The target was a band gap of 4.5 eV, within 0.3 eV, and the candidates were 11 crystals of three elements. I calculated them one at a time with HSE06@PBE in GPAW 26.7.0. I used structures that had been relaxed beforehand with PBEsol.

Each candidate's mean atomic mass was known in advance and is given here.

| candidate | structure | mean atomic mass (u) |
|---|---|---|
| Hf3SnO8 | Immm | 65.18 |
| Cd2HgTe3 | I-4m2 | 134.70 |
| Ca3As2O8 | R-3m | 30.62 |
| Cd4HgTe5 | I-4 | 128.82 |
| AlGa5Sb6 | P31m | 92.18 |
| MgZn3O4 | Cm | 35.56 |
| Cs3AgO | P6_3/mmc | 104.52 |
| BaCa2F6 | P-3m1 | 36.83 |
| LiTaS2 | P6_3/mmc | 63.00 |
| GeSnTe2 | Cm | 111.63 |
| BaSrF4 | P4/mmm | 50.16 |

I relied on a trend seen in earlier results for crystals of three elements: a higher mean atomic mass mostly came with a smaller band gap.

First I calculated BaCa2F6. Its band gap was 8.9 eV. Too high, so I moved to a higher mean atomic mass and tried AlGa5Sb6, whose mean atomic mass is 92.18 u. The result was 0.7 eV. The last two points, on a straight line, pointed to a mean atomic mass of about 66.53 u. Among the remaining crystals, Hf3SnO8 with 65.18 u was closest. It gave 4.6 eV. Since that was close enough to 4.5 eV, this crystal was the one sought.